Crystals of space group P6/mmm: screening for a given Fermi velocity

The question is which of 8 crystals of space group P6/mmm has a Fermi velocity of 5.65 ×10⁵ m/s, within 0.10 ×10⁵ m/s. I calculated candidates one at a time using revPBE in FLEUR. Structure relaxation was done earlier with PBEsol, and I kept those structures here.

I had the mean atomic mass for every candidate beforehand. Here it is:

<table>
<tr><th>candidate</th><th>mean atomic mass (u)</th></tr>
<tr><td>YB2</td><td>36.84</td></tr>
<tr><td>ScB2</td><td>22.19</td></tr>
<tr><td>BaSi2</td><td>64.50</td></tr>
<tr><td>NbB2</td><td>38.18</td></tr>
<tr><td>LaHg2</td><td>180.03</td></tr>
<tr><td>YSi2</td><td>48.36</td></tr>
<tr><td>MgB2</td><td>15.31</td></tr>
<tr><td>SrSi2</td><td>47.93</td></tr>
</table>

Among crystals of space group P6/mmm, a higher mean atomic mass has mostly gone with a lower Fermi velocity in earlier results, so I let that guide which candidate to try.

For NbB2, the first one I calculated, the Fermi velocity is 8.26 ×10⁵ m/s. Since the result is above the target, I picked LaHg2, with a higher mean atomic mass of 180.03 u. Its result is 5.49 ×10⁵ m/s. To bring the value up I chose BaSi2, with a lower mean atomic mass (64.50 u). It gives 5.66 ×10⁵ m/s. This is the crystal I was looking for, so the search ends here.